## Which of the crystals of three elements reaches a chosen volume per atom

We look among 11 crystals of three elements for one whose volume per atom equals 19.713 Å³ to within 0.600 Å³. Each candidate in turn receives a PBEsol+D3(BJ) calculation in SIESTA 5.4.2. Each candidate comes with a known mean atomic mass, listed here.

<table>
<tr><th>candidate</th><th>structure</th><th>mean atomic mass (u)</th></tr>
<tr><td>LaAlO3</td><td>R-3c</td><td>42.8</td></tr>
<tr><td>Ga2InSb3</td><td>Imm2</td><td>103.3</td></tr>
<tr><td>LuOF</td><td>R-3m</td><td>70.0</td></tr>
<tr><td>Mg2SeS</td><td>P3m1</td><td>39.9</td></tr>
<tr><td>MgZnO2</td><td>Cm</td><td>30.4</td></tr>
<tr><td>LiNO3</td><td>R-3c</td><td>13.8</td></tr>
<tr><td>LaLuO3</td><td>P2_1/m</td><td>72.4</td></tr>
<tr><td>BiSbSe3</td><td>R3m</td><td>113.5</td></tr>
<tr><td>Zn5Se2S3</td><td>R3m</td><td>58.1</td></tr>
<tr><td>ZnCd4Se5</td><td>I-4m2</td><td>91.0</td></tr>
<tr><td>AlIn5P6</td><td>P3m1</td><td>65.6</td></tr>
</table>

Earlier calculations on crystals of three elements reveal a trend: the crystals with a higher mean atomic mass mostly show a larger volume per atom as well. The search follows this trend.

A first calculation, for Ga2InSb3, returns 29.990 Å³. This result is too high, so we turn to a crystal with a lower mean atomic mass: Zn5Se2S3, whose mean atomic mass is 58.1 u. It gives 19.842 Å³. Here the result agrees with the target of 19.713 Å³, which identifies this crystal as the one sought.